A survey of sheets that contain sulfur for a chosen minimum direct gap

Our goal is a minimum direct gap of 1.22 eV, within 0.04 eV, and the candidates are 10 sheets that contain sulfur. Each is calculated separately with PBE+D3(BJ) using the unnamed plane-wave code. Each candidate's mean nearest-neighbour distance is available from earlier calculations, and the table that follows sets these values side by side.

\begin{tabular}{lrr}
\hline
candidate & form & mean nearest-neighbour distance (Å) \\
\hline
In4TeSe2S & 2 layers & 2.6435 \\
Bi2Sb2Te5S & 3 layers & 2.9389 \\
Nb2SeS3Br4 & single layer & 2.4299 \\
SnS2 & turned 180°, S over Sn & 2.5837 \\
Sn3Se5S & 4 layers & 2.6806 \\
WMoSe3S & 3 layers & 2.4685 \\
PtS2 & 2 layers & 2.3905 \\
MoSeS & 5 layers & 2.4403 \\
Zr3Hf2S10 & single layer & 2.5516 \\
MgAu2SiS4 & single layer & 2.2371 \\
\hline
\end{tabular}

For sheets that contain sulfur, earlier results suggest that the mean nearest-neighbour distance and the minimum direct gap tend to move in opposite directions: a larger mean nearest-neighbour distance mostly comes with a smaller minimum direct gap. This guides the choice of candidates. We start with In4TeSe2S, for which the calculation gives 1.03 eV. Since the value lies below the target, we turn to a crystal with a smaller mean nearest-neighbour distance, namely Zr3Hf2S10 with 2.5516 Å, and obtain 1.13 eV. The linear estimate based on the two most recent results is a mean nearest-neighbour distance of about 2.4689 Å. WMoSe3S comes closest among the remaining crystals, at 2.4685 Å, and gives 0.93 eV. Contrary to the rule of thumb, WMoSe3S takes us further from the target. The mean nearest-neighbour distance evidently does not decide everything, and we carry on. Being below the target, the result points toward a smaller mean nearest-neighbour distance, so we calculate PtS2 (2.3905 Å) and find 1.21 eV. Because this result meets the target of 1.22 eV within the tolerance, this crystal is the one the search was after.